Search among crystals of space group Cm for a target transverse speed of sound

Among 14 crystals of space group Cm, which one has a transverse speed of sound of 2.6 km/s, within 0.1 km/s? PET-OMat-S calculations in UPET 0.3.1 are run for one candidate at a time. From earlier calculations, the candidates have the following values of mean nearest-neighbour distance.

```
candidate,mean nearest-neighbour distance (Å)
Al5Ga3As5N3,2.1655
Nb5TeSeS2,2.5931
Al2InB3SbAs5,2.2259
Ga5InSb3P3,2.4856
Mg2CdHgTe4,2.8319
Zn2Cd3Te2Se2S,2.5699
CdCu2PbTeS3,2.4216
Al2GaIn3N6,1.9768
Co2NiRu,2.5081
Al3GaIn2Sb5As,2.6577
MgZnCd2Te4,2.7643
Zr2Hf2CN3,2.2707
Ni3PtW,2.5578
Al5InAs3P3,2.4220
```

For crystals of space group Cm, earlier results indicate that the transverse speed of sound is mostly lower where the mean nearest-neighbour distance is larger. The search uses this to decide which candidate to try. Run 1 is Zn2Cd3Te2Se2S. Its transverse speed of sound comes out as 1.8 km/s. That is too low. So the next candidate has a smaller mean nearest-neighbour distance: Zr2Hf2CN3, with 2.2707 Å. It gives 3.8 km/s. Linear estimate: a mean nearest-neighbour distance of about 2.4502 Å. Nearest remaining candidate: Al5InAs3P3, with 2.4220 Å. Result: 3.4 km/s. The result is above the target. Ni3PtW has a larger mean nearest-neighbour distance (2.5578 Å) and is tried next. It gives 2.5 km/s. This crystal meets the target. Done.